Which of the crystals of space group R-3 has the wanted band gap

Which of 10 crystals of space group R-3 has a band gap of 6.09 eV, within 0.10 eV? We calculate the band gap for one candidate at a time with HSE06 in VASP 6.6.1. Before these calculations, each structure was relaxed with PBEsol.

We already have the mean atomic mass for all candidates. The table lists it.

```
candidate,mean atomic mass (u)
Ti3SnO8,33
Li8PbO6,24
Al2O3,20
Li8GeO6,15
ScAlO3,24
MgCdC2O6,26
Li8SnO6,18
YScO3,36
ScInBi2O6,67
In6WO12,56
```

Among crystals of space group R-3, those with a higher mean atomic mass mostly have a smaller band gap, according to earlier results. The search follows this.

Li8SnO6 is tried first. Its band gap is 5.84 eV. This lies below the target. We move to a lower mean atomic mass and pick Li8GeO6 (15 u). It gives 6.02 eV. The search succeeds with Li8GeO6, at 6.02 eV, after two runs.